Calculations with LDA in VASP 6.6.1, done one candidate at a time, were used to find which of 11 crystals of space group I4/mmm has a formation energy of -1.959 eV/atom, within 0.070 eV/atom.

Earlier calculations give the following mean nearest-neighbour distances for the candidates:

```
candidate   mean nearest-neighbour distance (Å)
Ni2Pt                                      2.46
FeSiGe                                     2.36
Sc2AlN3                                    2.08
HfTi2C3                                    2.13
SnPb2TeSe2                                 3.01
NbSi2                                      2.66
TaAl3                                      2.69
Zr2HfN3                                    2.23
Sr3Fe2O6                                   2.05
Pb5SeS4                                    2.92
ZrNb4N5                                    2.17
```

For crystals of space group I4/mmm, previous results show a trend: larger mean nearest-neighbour distance, mostly higher formation energy. The choice of candidates follows it.

The calculated formation energy of Ni2Pt, the first candidate, is -0.017 eV/atom. That is above target. Next is Sr3Fe2O6, with a smaller mean nearest-neighbour distance of 2.05 Å. Result: -2.505 eV/atom. A straight line through the last two results puts the target at a mean nearest-neighbour distance of about 2.14 Å. The closest remaining candidate is HfTi2C3 (2.13 Å), which gives -0.902 eV/atom. Fitting a line through the last two results gives a mean nearest-neighbour distance of roughly 2.08 Å. Of the remaining crystals, Sc2AlN3 comes closest with 2.08 Å, and gives -1.973 eV/atom. This crystal meets the target within the tolerance. Total: four runs.